Using UPET with PET-OMat-S, candidates from 12 crystals of space group R-3m are calculated one by one until one has a longitudinal speed of sound of 3.58 km/s within 0.10 km/s. Already known for every candidate is its mean atomic mass, given here.

```
candidate	mean atomic mass (u)
InAgSe2	95.16
Zr2FeCu3	71.49
Ti5Co	49.71
LaPt2Si	139.29
Ta2Co9Mo	82.35
CoCu4	62.62
YbMnO2	65.00
MgSnTe2	99.55
ScTlSe2	101.82
Nb2Mo3	94.73
Zn2Cr3AlS8	40.73
Fe2CoPd	69.26
```

Among crystals of space group R-3m, earlier results show that a higher mean atomic mass mostly goes with a lower longitudinal speed of sound, and the choice follows this.

First up: Zn2Cr3AlS8, with a longitudinal speed of sound of 6.06 km/s. Too high. Turning to a higher mean atomic mass, the next candidate is ScTlSe2 (101.82 u), which gives 3.43 km/s. Drawing a straight line through the last two points suggests a mean atomic mass of roughly 98.34 u, so MgSnTe2 (99.55 u) is next. It gives 3.65 km/s. The search ends here, after three runs: this crystal meets the target, 3.58 km/s.